Using SIESTA with PBEsol, we search for the share of Ge replaced by Sn that brings the lattice parameter a of Ge (diamond) to 4.4815 Å within 0.0300 Å. The accessible settings are restricted to 0, 25, 50, 75 and 100 %.

We start at 0 % and obtain 4.0515 Å. The first run used a setting at one end of the available range and gave a value below the target, so only settings on one side remain. The next run, at 50 %, gives 4.3553 Å.

Drawing a straight line through the last two results points to about 71 %. The run at 75 %, closest to this, gives 4.4987 Å. No further adjustment is required, as this result meets the tolerance.